## A search over pressure for the wanted mean nearest-neighbour distance of Ba2CdTeS6 (I4/m)

Which pressure brings the mean nearest-neighbour distance of Ba2CdTeS6 (I4/m) to 2.7018 Å? We accept anything within 0.0020 Å. To find out, we run MACE-MPA-0 in MACE. Nothing between the listed points is computed. The available settings are 0, 1.5, 3 and 4.5 GPa.

First try: 0 GPa. That gives 2.7470 Å. The value came out too high. What we know is that pressure usually brings the atoms closer together. So 3 GPa is the sensible next step. It gives 2.7149 Å.

From a straight line through the last two runs, the target sits at roughly 4.2 GPa. Running at 4.5 GPa, the closest option, gives 2.7012 Å. This is close enough to 2.7018 Å. We are done, after three runs.